The search described below seeks the share of O replaced by N at which ThHf2O6 (P-31m) has a lattice parameter c of 4.9535 Å, within 0.0005 Å, with every run done with r2SCAN in the unnamed code. Runs are available at 0, 2.78, 5.56 and 16.67 % and at no other settings, which means the setting in question can only be one of these.

At 16.67 %, the first value obtained is 4.9609 Å.

With the first run placed at an extreme setting and its result too high, the remaining choices all lay on one side of it. The search therefore continued with 2.78 %, and the result there was 4.9532 Å.

This satisfies the tolerance, and the search is complete.

Interpolated between the runs, the setting for exactly 4.9535 Å comes to about 3.32 %.